### What biaxial strain in the (110) plane gives Zr3HfO8 (P-42m) the volume per atom we want?

The aim is to find the biaxial strain in the (110) plane that gives Zr3HfO8 (P-42m) a volume per atom of 11.334 Å³, within 0.010 Å³. This is worked out with a series of calculations using PET-OMat-S in UPET. The choice is limited to the settings that can actually be calculated, namely -3, -2, -1 and 0 %.

The search opens at 0 %, with a result of 11.479 Å³.
The value so far is too high. Since stretching a crystal usually gives it more volume, the next setting to try is -1 %, which gives 11.336 Å³.
That is close enough, and the search ends.